# Search for a target band gap among crystals that contain silicon

Calculations with B3LYP in VASP are used to identify, among 14 crystals that contain silicon, a crystal with a band gap of 0.82 eV, within 0.20 eV. Candidates are taken one at a time. The crystal structures were relaxed beforehand with PBE, a different method from the one used for these values. The mean atomic mass of each candidate is already known and is listed below.

| candidate | structure | mean atomic mass (u) |
|---|---|---|
| TiSiO4 | F-43m | 23.3 |
| Hf3SiO8 | P2/m | 57.6 |
| SnSiO4 | C222_1 | 35.1 |
| Si3Ge | P-4m2 | 39.2 |
| SiGe7 | P-43m | 67.1 |
| Si4SnC5 | P3m1 | 29.1 |
| ZrHf2SiO8 | Pmmm | 50.4 |
| SiGe | zinc blende | 50.4 |
| SnSiO4 | F-43m | 35.1 |
| LaTaSi2O8 | I-4m2 | 42.0 |
| Si5Ge3 | P-43m | 44.8 |
| MgSi2GeO6 | R3 | 24.9 |
| Si2N2O | Cmc2_1 | 20.0 |
| SiO2 | P3_221 | 20.0 |

Previous results for crystals that contain silicon show mean atomic mass and band gap varying in opposite directions in most cases, those with a higher mean atomic mass having a smaller band gap. This was used to direct the search. The first calculation, for Si4SnC5, yields a band gap of 2.13 eV. The value exceeds the target. The next candidate therefore has a higher mean atomic mass: Si3Ge, at 39.2 u, which gives 1.60 eV. A linear estimate based on the two most recent results suggests a mean atomic mass near 54.1 u. Calculated next is Hf3SiO8, the nearest remaining at 57.6 u, giving 4.90 eV. Hf3SiO8 does not follow the rule of thumb, as its result lies further from the target. Factors other than the mean atomic mass thus contribute. The search proceeds. Since the result is too high, SiGe7 is chosen next for its higher mean atomic mass of 67.1 u. Its calculated value is 0.91 eV. This crystal is therefore the one sought.